At what share of Y replaced by Sc does the lattice parameter b of Y2Si2O7 (C2/m) reach 9.070 Å, within 0.007 Å? Calculations with PET-OMat-S in UPET are used to answer this. Calculations are available only at 0, 10, 16.67 and 25 %.

We start at 25 %, which gives 8.933 Å. The value from the first run, at the end of the range, is too low. The search therefore continues on the one remaining side with 10 %, which yields 9.018 Å. A straight line through the two latest runs meets the target at roughly 0.8 %. The next run is therefore at 0 %, the nearest available setting, giving 9.073 Å. With this result inside the tolerance, the search is complete after three runs.